# Finding the biaxial strain in the (001) plane that gives BiSb6AsSe12 (Pm) a chosen volume per atom

Suppose we want the volume per atom of BiSb6AsSe12 (Pm) to be 24.47 Å³, within 0.02 Å³. At which biaxial strain in the (001) plane does this happen? We find out through calculations with PET-OMAD-S+D3(BJ), run in UPET 0.3.1. Only -1, -0.5, 0, +0.5 and +1 % are available as settings for the runs, and any answer must be chosen from among them.

We begin with a first run at 0 %, which gives 24.62 Å³.

With a value that is too high, we can use what physics tells us to pick the next setting. In this case stretching a crystal usually gives it more volume, which points toward -0.5 %, and that setting gives 24.51 Å³.

That step helped, though not enough. Going further, to -1 %, we get 24.40 Å³.

No setting hits the target 24.47 Å³ within the tolerance. It lies between the results for -1 % and -0.5 %, two neighbouring settings, and -0.5 % is the nearer of them, with 24.51 Å³. A straight line between those two results would meet the target at about -0.68 %.